### On the pressure needed for a given lattice parameter c in CrFe4SiB2 (I4/mcm)

The question here is the pressure at which CrFe4SiB2 (I4/mcm) attains a lattice parameter c of 9.8084 Å, within 0.0100 Å, and it is answered by calculations with PBEsol in GPAW. Runs could be performed at 0, 2.5, 5 and 10 GPa and at no other settings.

To begin with, a run at 2.5 GPa gives 9.9807 Å. Here the value was too high, and pressure usually shortens the lattice parameters. The next setting chosen on that basis was 10 GPa, giving 9.8036 Å. Since this is within the tolerance of the target value, the search was complete after two runs. By interpolation, the value would be exactly 9.8084 Å at about 9.80 GPa.